Using PBE+D3(BJ) in the unnamed plane-wave code, I searched for the pressure that gives SeS2 (C2) a band gap of 0.79 eV, within 0.03 eV. My calculations cover 0, 1, 2 and 4 GPa and nothing else.

My first run is at 2 GPa and yields 1.03 eV. Too high so far. Since a single run does not fix the direction, I run at 0 GPa as well and get 1.35 eV. Drawing a straight line through the last two results, I expect the target at about 3.5 GPa. At 4 GPa, the nearest setting, I get 0.80 eV. With this, the search is done. The result is within the tolerance, and it took three runs.